Among 12 crystals of space group P-4m2, which one has an elastic constant C11 of 183.4 GPa, within 9.0 GPa? To answer this, we calculate the elastic constant C11 with PBEsol in VASP, one candidate after another.

Earlier calculations give the mean nearest-neighbour distance for every candidate. The following table lists them.

\begin{tabular}{lr}
\hline
candidate & mean nearest-neighbour distance (Å) \\
\hline
Al4As3P & 2.43 \\
ZrTiCo2Sb2 & 2.56 \\
ZnCd2HgTe4 & 2.75 \\
MgHgSe2 & 2.59 \\
ZrTiCo2Bi2 & 2.61 \\
AgInTe2 & 2.76 \\
ZnCd3Te4 & 2.75 \\
ZrTiCo2P2 & 2.38 \\
ZrTiCo2As2 & 2.44 \\
Al4Bi2SbAs & 2.63 \\
Cd3HgTe4 & 2.81 \\
In4Sb3P & 2.73 \\
\hline
\end{tabular}

The choice is guided by a trend. For crystals of space group P-4m2, those with a larger mean nearest-neighbour distance mostly show a lower elastic constant C11. We begin with Al4Bi2SbAs. The result is 94.8 GPa. The value is too low. A smaller mean nearest-neighbour distance is called for, so ZrTiCo2As2 comes next (2.44 Å). The result is 298.3 GPa. A straight line through the two latest results suggests a mean nearest-neighbour distance of about 2.55 Å. Since ZrTiCo2Sb2 lies nearest, at 2.56 Å, it is calculated next. The value is 259.7 GPa. This is too high. The next candidate should have a larger mean nearest-neighbour distance. We take ZrTiCo2Bi2, with a mean nearest-neighbour distance of 2.61 Å. It gives 218.4 GPa. The search ends here without a match. The results so far, together with the rule that guided the search, place the wanted crystal at a mean nearest-neighbour distance between 2.61 Å and 2.63 Å. None of the untried candidates lies in that range. The closest result was that of ZrTiCo2Bi2, at 218.4 GPa.